For ZnSnO3 (C2/m), I searched for the strain along [001] under uniaxial stress that gives a minimum direct gap of 0.97 eV within 0.01 eV, using LDA in VASP. There are no runs outside -3, -1.5, 0, +1.5 and +3 %, so intermediate settings cannot be checked.

Starting at −3 % gives 0.89 eV. Result of the first run is too low, and it was taken at the outermost setting. The search therefore continues on the only side left, with −1.5 %, giving 0.92 eV. From a linear estimate the target lies at about +1.0 %, so next is +1.5 %, the closest available. It gives 0.97 eV. That is close enough to 0.97 eV to be within the tolerance, so no further runs are needed.